# Adjusting the biaxial strain in the plane normal to [111] to reach a target volume per atom in PbSe (rock salt)

Here we search for the biaxial strain in the plane normal to [111] that gives PbSe (rock salt) a volume per atom of 28.73 Å³, to within 0.04 Å³. The calculations are done with r2SCAN, using the unnamed plane-wave code. The settings available to us are limited to -2.5, -2.08, -1.67 and 0 %, so the search has to stay within these values.

The search starts at 0 %, where the result is 29.48 Å³. The value so far is too high. We know that stretching a crystal usually gives it more volume, so the next setting should lie on the side this points to. We try -2.08 %, which gives 28.87 Å³.

A linear estimate from the last two runs puts the target at about -2.56 %. The nearest setting we can use is -2.5 %, which gives 28.74 Å³. Because this is within the tolerance, the search is finished after three runs.